**Setting the electron affinity of NaF (rock salt) by thickness of a film with (001) faces**

I ran PBE in Quantum ESPRESSO to find the thickness of a film with (001) faces at which NaF (rock salt) reaches an electron affinity of 1.183 eV. The tolerance was 0.006 eV. I can only run it at 4.7, 7, 9.4 and 11.7 Å.

At 4.7 Å, the first result is 1.312 eV.

My first run sat at the very end of the available settings. Its value came out too high. So the search can only move in one direction. I ran 7 Å next. The result is 1.240 eV.

That step went the right way but not far enough. So I went further, to 9.4 Å. It gives 1.203 eV.

Still short of the target, though in the right direction. At 11.7 Å the result is 1.184 eV.

That is close enough to the target of 1.183 eV, and I stopped there.